For ScNbPb2O6 (Pmm2), runs with r2SCAN in VASP search for the strain along [010] under uniaxial stress that brings the volume per atom to 13.918 Å³, within 0.003 Å³. At settings other than -1.6, -0.8, 0, +0.8 and +1.6 %, no runs can be done.

At 0 %, the first run gives 13.924 Å³. The value so far is too high. Since stretching a crystal usually gives it more volume, the next run moves to -0.8 %, which gives 13.909 Å³. The search ends without a match. Results for -0.8 % and 0 %, which are neighbours among the available settings, lie on either side of 13.918 Å³, yet both fall outside the tolerance. The nearer one is 0 %, with 13.924 Å³. Linear interpolation puts the target at roughly -0.32 %.